Calculations with PET-OMat-S in UPET were made for one candidate after another, to find among 15 crystals that contain aluminium one with an elastic constant C11 of 64 GPa within 10 GPa. Earlier calculations had already given the mean nearest-neighbour distance of every candidate. These values were as follows.

| candidate | structure | mean nearest-neighbour distance (Å) |
|---|---|---|
| Al2InAs3 | P3m1 | 2.5071 |
| TaAl2Ni | I4/mmm | 2.7551 |
| AlCoRu | I4mm | 2.5279 |
| Mn4Al5Ni | P4/mmm | 2.5807 |
| AlNi2Cu2 | R-3m | 2.4854 |
| Al5Ru | R-3c | 2.7258 |
| Al4Pt3Rh | R3 | 2.5686 |
| LiAl3Ni12 | P4/mmm | 2.4960 |
| NbAlWC | P-3m1 | 2.3180 |
| Al2Si2O7 | Fd-3m | 1.8174 |
| ZrHfAlPd | F-43m | 2.8943 |
| Al5Co | R-3c | 2.7062 |
| TiAlNiRu | P4mm | 2.5856 |
| AlSn3N | Pm-3m | 2.5845 |
| La6AlSb | P4/mmm | 3.5223 |

For crystals that contain aluminium, earlier results showed that the elastic constant C11 was mostly lower where the mean nearest-neighbour distance was larger. The search made use of this.

Al2InAs3 was calculated first and gave 109 GPa. The value lay above the target. TiAlNiRu, with a larger mean nearest-neighbour distance of 2.5856 Å, was calculated next and gave 289 GPa. Contrary to the rule of thumb, TiAlNiRu gave a result further from the target. The mean nearest-neighbour distance evidently did not decide everything, and the search continued. A result that high called for a larger mean nearest-neighbour distance. The next candidate, ZrHfAlPd, with a mean nearest-neighbour distance of 2.8943 Å, gave 112 GPa. Since the value was above the target, the search moved to a larger mean nearest-neighbour distance with La6AlSb, at 3.5223 Å, which gave 59 GPa. This crystal met the tolerance, and the search stopped after four runs.